At which biaxial strain in the (0001) plane does the effective electron mass of W4Se7S (P3m1) reach 0.477 mₑ, within 0.004 mₑ? We answer this with LDA calculations in GPAW 26.7.0. Before these calculations, all structures were relaxed with rev-vdW-DF2. The calculations are limited to a fixed set of settings, namely 0, +0.8, +1.6 and +2.4 %.

Our first run is at 0 % and gives 0.544 mₑ. With the first run already at an end of the range and its value too high, there was just one direction left to go. Moving that way to +1.6 % gave 0.465 mₑ. The runs at 0 % and +1.6 % fall on either side of the target. A run at +0.8 %, between the two, gives 0.476 mₑ. With the result inside the tolerance around the target of 0.477 mₑ, the search is complete.

For reference, every run described above is collected in the following table, in the order it was carried out.

\begin{tabular}{lr}
\hline
strain (\%) & electron mass (mₑ) \\
\hline
0 & 0.544 \\
1.6 & 0.465 \\
0.8 & 0.476 \\
\hline
\end{tabular}